Looking through crystals of space group Pmm2 that contain arsenic for the right lattice parameter a

Using GPAW with r2SCAN, I went through 14 crystals of space group Pmm2 that contain arsenic one at a time to find one with a lattice parameter a of 4.13 Å, within 0.01 Å. For reference, the mean atomic mass of each candidate, known beforehand:

```
candidate,mean atomic mass (u)
AlGa3SbAs3,72.8
Al5GaAs6,54.5
Al3InAs2P2,50.9
AlTlAsP,84.3
ZnSnAsP,72.5
GaInAsP,72.6
Ga4BiAs3,89.1
Al2GaBAs4,54.3
GaIn3SbAs3,95.1
InTlAsP,106.3
AlIn7As8,89.4
GaTlAsP,95.0
In3AgSbAsSe2,100.9
Al3BSb2As2,60.6
```

Among crystals of space group Pmm2 that contain arsenic, a higher mean atomic mass has mostly gone with a larger lattice parameter a in earlier results, so the search uses that as a guide. Starting with GaInAsP, the calculated lattice parameter a is 4.07 Å. Too low. Going to a higher mean atomic mass, I picked AlTlAsP (84.3 u), which gives 4.11 Å. A straight line through the last two results puts the target at a mean atomic mass of about 90.1 u. Among the remaining candidates, AlIn7As8 comes nearest, at 89.4 u. It gives 4.28 Å. A linear estimate from the two most recent results suggests a mean atomic mass of approximately 84.9 u. The nearest remaining candidate is Ga4BiAs3, with 89.1 u, which yields 4.13 Å. This crystal fits the target of 4.13 Å. The search ends here.